## Which biaxial strain in the (001) plane gives Ag2Au3Sn (C2/m) the volume per atom we want?

Calculations with r2SCAN, run in the unnamed code, are used here to find the biaxial strain in the (001) plane that brings the volume per atom of Ag2Au3Sn (C2/m) to 18.410 Å³ within 0.010 Å³. Not every setting is open to calculation. Runs can be carried out at -1.5, -1, -0.5 and 0 % only.

The first run, at 0 %, gives 18.508 Å³.

It is well established that stretching a crystal usually gives it more volume. Given that the current value is too high, −0.5 % is the natural next choice, and it yields 18.417 Å³.

With that, the target of 18.410 Å³ is met within the tolerance after two runs.